This section seeks, among 12 crystals of three elements, a crystal whose maximum zone-centre phonon frequency without LO shift equals 708.48 cm⁻¹ to within 30.00 cm⁻¹, with each candidate calculated in turn using PET-OMat-S+D3(BJ) as implemented in UPET.

For each of the candidates, the volume per atom is known from previous calculations, as summarised in the table that follows.

```
candidate          volume per atom (Å³)
BiSeS (C2/m)                       24.7
Bi3Te2Se (P3m1)                    32.4
TaAlO4 (R-3m)                       9.5
SnPbCl6 (R3)                       29.4
Sb2Te2Se (C2/m)                    29.3
SiSnC2 (P3m1)                      13.1
Al6PN5 (P-6m2)                     16.6
WMo4S10 (Cm)                       17.5
CdHg4Te5 (I-4m2)                   35.1
Al5AsP4 (I-4)                      20.7
Cd2Sb2Te5 (P-3m1)                  29.5
Zn2CdO3 (Cmc2_1)                   13.5
```

Among crystals of three elements, a larger volume per atom has mostly gone together with a lower maximum zone-centre phonon frequency without LO shift in earlier results, which provides a guide for the search.

For the first candidate, BiSeS, the result is 465.14 cm⁻¹.

The result lies below the target, so the next candidate should have a smaller volume per atom. This is WMo4S10, whose volume per atom is 17.5 Å³, and it yields 450.25 cm⁻¹.

With WMo4S10, the result moves away from the target rather than towards it, indicating that the volume per atom is not the whole story. The search continues with the remaining candidates. Because the value is below the target, TaAlO4 is tried next, since its volume per atom of 9.5 Å³ is smaller. It returns 692.51 cm⁻¹.

This crystal is therefore the one that was sought, and the search ends here.